Sought: the pressure that brings the effective hole mass of Lu2Ge2O5 (P-3m1) to 1.625 mₑ, within 0.020 mₑ. Each run uses PBE in VASP 6.6.1. Only the settings 0, 2, 4 and 8 GPa are available for calculation, and no values in between can be run.

The first run, at 0 GPa, gives 1.674 mₑ. The opening run, at the extreme setting, gave a value above the target. That leaves settings on a single side, and 2 GPa came next, with a result of 1.579 mₑ. Between the adjacent settings 0 GPa and 2 GPa the result crosses 1.625 mₑ, but neither lands within the tolerance, so no available setting fits. The nearest result is 1.579 mₑ, from 2 GPa. A straight line through both results meets the target at roughly 1.0 GPa.